The aim here is to find the pressure for which Na2GeO3 (Cmc2_1) has a change in volume per atom of -28.27 %, within 1.00 %, using LDA calculations in CP2K 2026.2. Runs are limited to 5, 10, 15 and 20 GPa, and no intermediate settings are available.

The initial calculation at 15 GPa yields -15.87 %. The value exceeds the target. Since one run alone does not indicate the direction, we try 20 GPa next and obtain -28.61 %. This lies within the tolerance, and the search is complete after two runs in total.